The goal is a density of states near the Fermi level of 1.0 states/eV per atom for AlCo (CsCl type), within 0.1 states/eV per atom. We change the thickness of a film with (110) faces and calculate the density of states near the Fermi level with PBEsol, using SIESTA 5.4.2. Pick the setting from this list: 6, 8, 10 and 12 Å. Other values cannot be run.

The first run is at 12 Å. It gives 0.5 states/eV per atom. The result of the first run, at an end setting, is too low. This leaves settings on one side only. So 10 Å is the next choice. It gives 0.6 states/eV per atom. That was the right direction, but we are not there yet. Next we run at 8 Å. It gives 0.7 states/eV per atom. We keep going in the same direction. At 6 Å we get 0.9 states/eV per atom. This is close enough to 1.0 states/eV per atom. We stop after four runs.